This search looked for the pressure that brought the mean nearest-neighbour distance of NbW (CsCl type) to 2.8075 Å, with a tolerance of 0.0040 Å, using PET-MAD-S 1.6 in UPET 0.3.1. Calculations could be carried out only at 0, 4, 8 and 16 GPa.

The first run, at 4 GPa, gave 2.7847 Å.

At this point the result was too low. It is known that pressure usually brings the atoms closer together. The search therefore moved to 0 GPa, which gave 2.8075 Å. This met the tolerance, and no further runs were needed. In total, two runs were made.